Among 12 crystals with the Heusler structure that contain ruthenium, a crystal with a formation energy of -0.6943 eV/atom ± 0.0300 eV/atom is sought. Candidates are calculated one by one with LDA in GPAW. Earlier calculations give the following values of the volume per atom for the candidates.

```
candidate	volume per atom (Å³)
FeRu2Sn	14.107
Ga2IrRu	13.243
Al2NiRu	12.166
TaNbRu2	15.105
Ru2SiGe	12.704
TaGaRu2	14.068
TiNbRu2	14.456
LuRu2Sn	16.377
NbAlRu2	14.051
Ru2SiAs	13.033
Ti2RuMo	14.260
RuWMo2	14.709
```

For crystals with the Heusler structure that contain ruthenium, earlier results indicate that the formation energy is mostly higher when the volume per atom is larger. This is used to select candidates. The first candidate is LuRu2Sn. Its formation energy comes out as -0.3929 eV/atom. The result is too high. TaNbRu2, with a smaller volume per atom of 15.105 Å³, follows and gives -0.1893 eV/atom. The result for TaNbRu2 moved away from the target, against the rule of thumb. The volume per atom is therefore not all that counts. The search continues. Since the result exceeds the target, the search turns to Ru2SiAs, whose volume per atom is smaller, at 13.033 Å³. Its result is -0.2573 eV/atom. Above target, so the next choice is Al2NiRu, with a smaller volume per atom of 12.166 Å³. It yields -0.6845 eV/atom. This crystal satisfies the tolerance for the target value -0.6943 eV/atom, which ends the search after four runs.